We search for the pressure that brings the mean nearest-neighbour distance of GeO2 (rutile) to 1.8704 Å ± 0.0009 Å, using PET-MAD-S 1.6 in UPET. Only 0, 1.5, 3 and 6 GPa can be used as settings for the runs.

We start at 0 GPa and obtain 1.8769 Å. Because pressure usually brings the atoms closer together, a value that is too high points to 3 GPa as the next setting. That run gives 1.8723 Å. The last step went the right way but not far enough. Going further, to 6 GPa, gives 1.8678 Å. No available setting reaches the target of 1.8704 Å within the tolerance. The target lies between the results at the neighbouring settings 3 GPa and 6 GPa, but neither is close enough. The closest is 3 GPa, with 1.8723 Å. A straight line between the two results reaches 1.8704 Å at about 4.3 GPa.